**Selecting crystals with the Heusler structure by maximum zone-centre phonon frequency without LO shift**

The maximum zone-centre phonon frequency without LO shift of 11 crystals with the Heusler structure is calculated one by one with PBEsol in the unnamed code until one comes to 162.44 cm⁻¹ within 9.00 cm⁻¹. Known volume per atom of the candidates, from earlier calculations:

\begin{tabular}{lr}
\hline
candidate & volume per atom (Å³) \\
\hline
Ac2ZnPb & 31.668 \\
Ac2ZnSn & 30.795 \\
Ac2ZnGe & 28.152 \\
AlCu2Au & 13.554 \\
AlCu2Pt & 12.962 \\
Ti2CrPt & 14.157 \\
NiCu2Bi & 14.877 \\
NbWMo2 & 15.866 \\
LiPd2Ge & 13.418 \\
TiHgPt2 & 16.258 \\
Al2NiRh & 12.569 \\
\hline
\end{tabular}

Earlier results for crystals with the Heusler structure show that those with a larger volume per atom mostly have a lower maximum zone-centre phonon frequency without LO shift. This trend guides the choice of candidates, and it applies only to crystals with the Heusler structure. Ac2ZnSn comes first and gives 114.17 cm⁻¹. This is too low, so a crystal with a smaller volume per atom is next: Ac2ZnGe, with 28.152 Å³. It gives 124.31 cm⁻¹. A straight line through the last two results puts the target at a volume per atom of about 18.213 Å³. TiHgPt2 comes nearest among those left (16.258 Å³) and gives 162.12 cm⁻¹. With this result the crystal meets the target of 162.44 cm⁻¹, after three runs in all.